For C (single layer), the biaxial strain in its plane is varied until the work function lies within 0.009 eV of 4.178 eV. The work function at each setting is calculated with r2SCAN in GPAW. Runs are available only at -1, -0.5, 0, +0.5 and +1 %.

Run 1 at 0 %: 4.267 eV. Too high, but one run gives no direction. A second run at +1 % yields 4.356 eV. A linear estimate from the last two runs puts the target near -1.00 %. The closest setting available is -1 %, and it yields 4.175 eV. The value falls inside the tolerance, and the search ends here.